The biaxial strain in the (001) plane is varied for ScTaPb2O6 (Amm2). The aim is a mean nearest-neighbour distance of 2.0558 Å, with a tolerance of 0.0004 Å. VASP 6.6.1 computes each run with PBE. The search is limited to the settings -2, -1, 0, +1 and +2 %.

The first run is at 0 %. It gives 2.0568 Å.

The value so far is too high. We know that stretching a crystal usually moves its atoms apart. The next setting is therefore -1 %. It gives 2.0547 Å.

Setting -1 % and setting 0 % sit next to each other. Their results enclose 2.0558 Å. Neither is within the tolerance. We report 0 %, which gives 2.0568 Å. The target would be reached at about -0.5 % by linear interpolation.